The question here is what share of Co replaced by Cu brings the formation energy of Co5IrWMo (Amm2) to -0.14 eV/atom, to within 0.02 eV/atom. Calculations with PBEsol in VASP 6.6.1 answer it. For this check, the available settings are 0, 20, 60, 80 and 100 %, so the answer has to come from one of those.

Run 1 at 80 % comes out at 0.20 eV/atom. The value is above the target, but one run says nothing about the slope. A second run at 20 % gives -0.05 eV/atom.

Still short of the target in the right direction, so I continued to 0 % and got -0.15 eV/atom. Close enough to the target of -0.14 eV/atom. Done after three runs. Interpolated, the setting for exactly -0.14 eV/atom is about 2.0 %.